From 11 indium-doped crystals, a crystal is to be identified whose change in volume per atom is 1.32 %, within 0.20 %. The change in volume per atom is obtained one candidate at a time from HSE06 calculations in the unnamed plane-wave code.

The values of distance to the site's neighbours from earlier calculations are collected in the following table.

| candidate | crystal structure | defect | mean distance to neighbours (Å) |
|---|---|---|---|
| Mg3BN3 | P6_3/mmc | In-doped, cell of 56 atoms | 1.911 |
| MgPd2Pt5 | I4/mmm | In-doped, cell of 32 atoms | 2.811 |
| Sc4C3 | I-43d | In-doped, cell of 28 atoms | 2.274 |
| SiS2 | I-42d | In-doped, cell of 48 atoms | 2.450 |
| Mo3Ge | Pm-3n | In-doped, cell of 32 atoms | 2.809 |
| YAl3B4O12 | R32 | In-doped, cell of 40 atoms | 1.952 |
| Hf2Ge | I4/mcm | In-doped, cell of 24 atoms | 2.864 |
| SrLu2O4 | Cmcm | In-doped, cell of 28 atoms | 2.629 |
| RuSi | CsCl type | In-doped, cell of 32 atoms | 2.620 |
| ZnGeO3 | R3c | In-doped, cell of 40 atoms | 2.069 |
| ScVO4 | I4_1/a | In-doped, cell of 24 atoms | 2.083 |

Among indium-doped crystals, the change in volume per atom has in earlier results mostly fallen as the distance to the site's neighbours rises, and the search is guided accordingly. Starting with In-doped SiS2, the calculated change in volume per atom is 1.67 %. To lower the result, the search moves to a larger distance to the site's neighbours: In-doped RuSi, with 2.620 Å, gives 1.98 %. The rule of thumb fails for In-doped RuSi, whose result moved away from the target. The distance to the site's neighbours is thus not decisive on its own, and further candidates are calculated. Since the value is too high, a candidate with a larger distance to the site's neighbours is chosen, namely In-doped MgPd2Pt5 (2.811 Å). The calculation gives 0.95 %. A straight line through the last two results puts the target at a distance to the site's neighbours of about 2.742 Å. Of the crystals left, In-doped Mo3Ge comes nearest, with 2.809 Å. It gives 1.19 %. The calculation for In-doped Mo3Ge gives 1.19 %, which lies within the tolerance. The search therefore ends after four runs.